This section describes a search for the share of Sn replaced by Ge that brings the lattice parameter b of WSnO5 (Cm) to 7.15 Å, within 0.01 Å. All runs use PBEsol in the unnamed code. The set of admissible settings is restricted to 0, 33.3, 66.7 and 100 %.

The search begins at 66.7 %, where the result is 7.01 Å.

The result lies below the target. To establish which way the value moves, a further run is made at 100 %. It yields 7.00 Å.

The direction of the last step was wrong. A run at 33.3 %, on the opposite side, yields 7.09 Å.

The direction of the last step was correct, though the target was not yet reached. A run at 0 %, further along, yields 7.15 Å.

This result is within the tolerance, and the search ends after four runs.

For reference, all runs described above are summarised below in chronological order.

\begin{tabular}{lr}
\hline
share replaced (\%) & b (Å) \\
\hline
66.7 & 7.01 \\
100 & 7.00 \\
33.3 & 7.09 \\
0 & 7.15 \\
\hline
\end{tabular}